# Which of the crystals of space group P-3m1 has the wanted density of states near the Fermi level

Using rev-vdW-DF2 in CP2K, we calculate the density of states near the Fermi level of 12 crystals of space group P-3m1 one at a time until one lies within 0.010 states/eV per atom of 0.233 states/eV per atom. Previous calculations provide the mean nearest-neighbour distance of each candidate. The table lists them.

```
candidate,mean nearest-neighbour distance (Å)
ZrW2S6,2.47
Zr3C2,2.28
ZrNb2N3,2.23
Al3Pd2,2.55
ZrW2N3,2.17
ZrTi2C3,2.21
ZrNb2C3,2.27
Zr2HfC3,2.34
Ti3C2,2.10
Zr2HfN3,2.26
ZrHf2C3,2.32
Zr2TiN3,2.22
```

Earlier results for crystals of space group P-3m1 suggest a rule. Those with a larger mean nearest-neighbour distance mostly show a lower density of states near the Fermi level, and this steers the choice.

We start with Ti3C2 and obtain a density of states near the Fermi level of 0.651 states/eV per atom.

We need a lower value and therefore a larger mean nearest-neighbour distance. The next candidate, ZrW2S6 (2.47 Å), yields 0.327 states/eV per atom.

This is too high, so the next candidate has a larger mean nearest-neighbour distance: Al3Pd2, with 2.55 Å. It gives 0.235 states/eV per atom.

With this result the target of 0.233 states/eV per atom is met, and the search among the crystals is complete.